At which biaxial strain in the (110) plane does the mean nearest-neighbour distance of Ca6SiSnO2 (P4/mmm) reach 2.569 Å, within 0.002 Å? Calculations with SevenNet-l3i5 in SevenNet answer this. No setting other than -2.4, -1.2, 0, +1.2 and +2.4 % can be run.

Starting at 0 %, we obtain 2.587 Å. −2.4 % is run next, because the value is too high and stretching a crystal usually moves its atoms apart. It gives 2.549 Å.

From a straight line through the last two runs, the estimate is −1.1 %. The run at −1.2 %, nearest to it, gives 2.569 Å. That is within tolerance, so no further run is needed. The search took three runs.